The aim here is to find the pressure at which KBr (rock salt) has an effective hole mass of 1.30 mₑ, to within 0.02 mₑ. The runs were done with PBE in Elk. The geometries used here come from an earlier relaxation with r2SCAN, not with the method that produced the tabulated values. Bear in mind that we can only look at 0, 1, 2 and 4 GPa, since those are the settings for which runs can be done here.

Starting from 0 GPa, the first result is 1.36 mₑ. The first run sat at one end of the available settings and its value came out too high. That leaves only the settings on one side, so the next run uses 2 GPa, which gives 1.18 mₑ. From the last two runs, a linear estimate places the target at about 0.7 GPa. At 1 GPa, the closest available setting, the result is 1.26 mₑ. Here the available settings are simply too coarse. The target of 1.30 mₑ falls between neighbouring settings 0 GPa and 1 GPa, and neither result is within the tolerance. Interpolating in a straight line gives about 0.6 GPa. The closest actual result is 1.26 mₑ, for 1 GPa.